Among 17 crystals that contain titanium, the search looks for a density of 17.52 g/cm³, allowing 0.40 g/cm³. Each candidate is calculated separately with PBEsol in VASP. For each candidate, the mean atomic mass is known in advance. The table lists it.

| candidate | mean atomic mass (u) |
|---|---|
| TiGe3O8 (C2/m) | 32.8 |
| ZrTi2Os3 (P-3m1) | 126.3 |
| Ba2SrTi3O9 (Cmmm) | 43.3 |
| TiNbPb2O6 (P4mm) | 65.1 |
| TiNbSi2 (Immm) | 49.2 |
| TiMo4 (R-3m) | 86.3 |
| TiAlCoPt (Pmmm) | 82.2 |
| RbTiPBr2 (P-6m2) | 64.8 |
| Ti2InS4I (P4/mmm) | 58.2 |
| ZrTiW12 (Cmmm) | 167.5 |
| TiAlNiRu (P4mm) | 58.7 |
| Ti2NbSi2Ge (P2/m) | 52.9 |
| ZrTi (Pmmn) | 69.5 |
| TiTaNbVO8 (Pm) | 41.7 |
| KLaTiBiO6 (F-43m) | 53.1 |
| TiNi (P4/mmm) | 53.3 |
| TiNi (I4/mmm) | 53.3 |

Earlier results for crystals that contain titanium show that those with a higher mean atomic mass mostly have a higher density. This guides the choice of candidates.

Run 1: KLaTiBiO6, with a density of 6.43 g/cm³. The value is too low. The candidate ZrTiW12 has a higher mean atomic mass, 167.5 u, and its result is 17.38 g/cm³. This matches 17.52 g/cm³ within the tolerance. The search ends here.